**Which biaxial strain in the (10-10) plane puts the strain normal to the plane of Si5PbC6 (P3m1) where I want it**

Goal: a strain normal to the plane of −0.6 % for Si5PbC6 (P3m1), within 0.1 %, by tuning the biaxial strain in the (10-10) plane. Calculations: PBEsol in VASP 6.6.1. Runs are possible at -1.6, -0.8, +0.8 and +1.6 % and at no other setting.

Starting at +0.8 %, I get −0.3 %. So far the result is too high. I know that a crystal that is stretched in a plane usually gets thinner across it, so the next setting to try was +1.6 %. It gave −0.6 %. That matches −0.6 % within tolerance. Done.